The target was a Poisson's ratio of 0.295 for LaTe (rock salt), within 0.002, reached by varying the share of Te replaced by P. The calculations used PBEsol in Quantum ESPRESSO 7.5. Runs were possible only at 25, 50, 75 and 100 %.

At 75 %, the first run gave 0.261. The value was below the target. With a single run the direction was unknown, so a second run followed at 50 %, giving 0.274. From a straight line through the last two points, the target lay at about 10 %. A run at the nearest available setting, 25 %, returned 0.295. That met the target of 0.295 within the tolerance, which closed the search.

All runs described above are listed below in the order in which they were made.

```
share replaced (%),Poisson's ratio
75,0.261
50,0.274
25,0.295
```